How the mean nearest-neighbour distance of GaIn5Se6 (single layer) depends on share of Se replaced by Te: status of the search

My target is a mean nearest-neighbour distance of 2.6997 Å for GaIn5Se6 (single layer), with a tolerance of 0.0090 Å. I vary the share of Se replaced by Te and calculate each setting with PET-OMat-S in UPET 0.3.1. For this question I am limited to the settings 0, 33.3, 66.7, 83.3 and 100 %, and I cannot place runs between them.

I started at 100 %, which gives 2.7942 Å. Since the first value, taken at one end of the available settings, was too high, the remaining candidates all lie on a single side. Next comes 83.3 %, and it gives 2.7679 Å. Drawing a straight line through the last two results, I estimate the target at roughly 40 %. I ran the closest available setting, 33.3 %, and got 2.6803 Å. Between 33.3 % and 83.3 % the value must pass the target, so I calculated at 66.7 % next and got 2.7237 Å. No setting meets the tolerance. The target of 2.6997 Å lies between the results for 33.3 % and 66.7 %, which are neighbours among the available settings, but neither result is close enough. The closer of the two is 33.3 %, at 2.6803 Å. A straight line between the two results reaches the target at about 48 %.